Which of 10 crystals of space group Immm has a Fermi velocity of 8.2 ×10⁵ m/s, to within 0.1 ×10⁵ m/s? To answer this, the Fermi velocity is calculated for one candidate at a time, with HSE06 in the unnamed plane-wave code. Earlier calculations give the volume per atom for every candidate, as set out in the following table.

```
candidate	volume per atom (Å³)
VPt2	14.228
TaCu2	13.938
WMo3	15.517
TiMo3	15.427
Au2Pt	16.674
PtRh2	14.028
VMo3	14.772
NbMo3	15.929
NbCu2	13.916
PtRu2	13.851
```

Within crystals of space group Immm, earlier calculations suggest that a larger volume per atom usually comes with a higher Fermi velocity. That tendency guides which candidate is tried next. The first candidate is VPt2, whose Fermi velocity comes out as 6.6 ×10⁵ m/s. The result is below the target. We therefore move to a larger volume per atom and take TiMo3 (15.427 Å³), which gives 6.2 ×10⁵ m/s. The result for TiMo3 runs against the expected tendency and moves away from the target. Other things besides volume per atom must play a part, so the search continues. Since the value falls short of the target, the next candidate should have a larger volume per atom. This is Au2Pt, at 16.674 Å³, which yields 10.8 ×10⁵ m/s. Assuming a straight line through the last two results gives an estimated volume per atom of 15.969 Å³. Of the candidates still open, NbMo3, with 15.929 Å³, is closest. It gives 8.7 ×10⁵ m/s. The last two results, taken on a straight line, point to a volume per atom of about 15.752 Å³. We therefore take WMo3, whose volume per atom of 15.517 Å³ is nearest, and obtain 8.2 ×10⁵ m/s. The result fits the target, so this is the crystal in question. In all, five runs were made.